# Finding the pressure that gives SiO2 (P3_121) a set lattice parameter c

The task: find the pressure that gives SiO2 (P3_121) a lattice parameter c of 5.1410 Å, within 0.0100 Å. We calculate with non-SCC DFTB in DFTB+ 25.1. The runs exist for 0, 2, 4 and 8 GPa, and for no other settings.

The search starts at 0 GPa, with a result of 5.3281 Å.

Physics points the way here: pressure usually shortens the lattice parameters. With the value too high, we pick 2 GPa. The result is 5.2121 Å.

The last two runs give a linear estimate of about 3.2 GPa. We choose 4 GPa, the closest setting, and find 5.1478 Å.

That is close enough to 5.1410 Å, and we stop here after three runs.